Calculations with GFN1-xTB, performed in tblite 0.8.0, are used to determine the pressure at which WMoSeS3 (P3m1) attains a lattice parameter c of 11.45 Å, within 0.01 Å. No settings other than 0, 1, 2 and 3 GPa are accessible to calculation.

At 0 GPa, the first run yields 11.65 Å. At this stage the result was too high. It is known that pressure usually shortens the lattice parameters. Accordingly, the search moved to 1 GPa, where the calculated value was 11.54 Å. A straight line through the last two runs reaches the target at about 1.8 GPa. The nearest available setting, 2 GPa, gives 11.45 Å. As this is within the tolerance of the target value, no further runs were made. The search required three runs.